For Hf3TiS8 (single layer), the goal is an ionisation energy of 6.398 eV, with a tolerance of 0.020 eV. The setting to vary is the biaxial strain in its plane, and each run is an r2SCAN calculation in the unnamed plane-wave code. The available runs cover -2, -1, 0, +1 and +2 % and nothing in between.

The first run, at 0 %, gives 6.585 eV.

The value is above the target. One point gives no direction, so we try -1 % next and get 6.497 eV.

A linear estimate from the last two results points to about -2.1 %. We run the nearest available setting, -2 %, and get 6.402 eV.

The value meets the target of 6.398 eV within the tolerance. The search is complete after three runs.